**Finding the strain along [1-100] under uniaxial stress that gives Al10WMo (P312) its wanted transverse strain**

The task: find the strain along [1-100] under uniaxial stress that gives Al10WMo (P312) a transverse strain of -0.22 %, within 0.02 %. We use PET-MAD-S 1.6 in UPET. Only the settings -1, -0.5, +0.5 and +1 % are available for a run, and the search stays within them.

The search begins at -0.5 %, which gives 0.11 %. The current result is too high. Since a crystal that is stretched in one direction usually shrinks across it, the next run moves to +1 %, which gives -0.23 %. That is close enough to the target of -0.22 %, and the search ends here.